**Crystals of space group P1 that contain phosphorus selected by band gap**

Among 13 crystals of space group P1 that contain phosphorus, one with a band gap of 1.65 eV within 0.07 eV is sought. Candidates are calculated one after another using r2SCAN in VASP.

Each candidate's volume per atom has been determined in earlier calculations. The values are as follows.

```
candidate,volume per atom (Å³)
Al2Ga4As5P,22.36
Hg2GeSnAs3P,26.16
Al2Ga4As3P3,21.51
Hg2GeSnSb3P,30.63
Be2SiGeAsP3,17.61
AlIn3As2P2,25.56
Zn2Sn2SbAsP2,25.28
Zn4Sn4SbP7,23.57
AlIn3P2O10,12.39
Al5Ga3P4N4,15.05
Ga4In2Sb3AsP2,26.58
AlGa7In4As6P6,23.27
GaIn5As2P4,25.60
```

Earlier calculations on crystals of space group P1 that contain phosphorus indicate that volume per atom and band gap mostly move in opposite directions: a larger volume per atom usually accompanies a smaller band gap. The candidates are chosen accordingly. AlIn3P2O10 is taken first and gives 2.96 eV. As the result exceeds the target, the next candidate has a larger volume per atom. This is Al2Ga4As3P3, at 21.51 Å³, which gives 1.70 eV. With its result inside the tolerance, this crystal is the one sought, and no further candidates are examined.